Using PW91 in SIESTA, we calculate the minimum direct gap of 8 crystals that contain sodium one by one until one reaches 3.88 eV, within 0.10 eV. All structures were first relaxed with PBE. Only then were the listed properties calculated, with a different method. For all candidates the mean atomic mass is known beforehand. The table below gives it.

```
candidate          mean atomic mass (u)
NaScSn2O6 (I-42m)                    40
NaScZr2O6 (I-42m)                    35
KNaPt4Se3S3 (Cm)                     98
NaHClF (R3m)                         20
NaScHf2O6 (I-42m)                    52
NaBiO2 (P4mm)                        66
NaLiNb2O6 (R3)                       31
NaLiC2 (C2)                          13
```

To choose among the candidates, we use what earlier results for crystals that contain sodium show: a higher mean atomic mass mostly comes with a smaller minimum direct gap.

The search starts with KNaPt4Se3S3, which gives 1.01 eV. The result falls short, and the next choice is NaScZr2O6, whose mean atomic mass of 35 u is lower. It yields 3.08 eV. Because this is too low, we try NaHClF, which has a lower mean atomic mass (20 u), and obtain 4.87 eV. A linear estimate from the last two results places the target near a mean atomic mass of 28 u. The closest remaining candidate is NaLiNb2O6, at 31 u. It gives 3.16 eV. No crystal was found. Taken together, the computed values and the search rule indicate that the wanted mean atomic mass lies between 20 u and 31 u. None of the candidates not yet computed falls there. Of the crystals computed, NaLiNb2O6 came closest, with 3.16 eV.